You want to know what strain along [1-100] under uniaxial stress brings the minimum direct gap of WS2 (P6_3/mmc) to 1.792 eV, give or take 0.008 eV. I find out with PBE+D3(BJ) in VASP. The available runs cover -1.5, -0.75, 0, +0.75 and +1.5 %, with nothing in between.

The first result, at 0 %, is 1.835 eV. The value is too high. With only one run I cannot tell the direction, so I try -0.75 % next and get 1.875 eV. Going by a straight line through the last two points, the target lies at about +0.81 %. So I take +0.75 %, the nearest setting, which gives 1.792 eV. That result is close enough to 1.792 eV, and the search ends after three runs.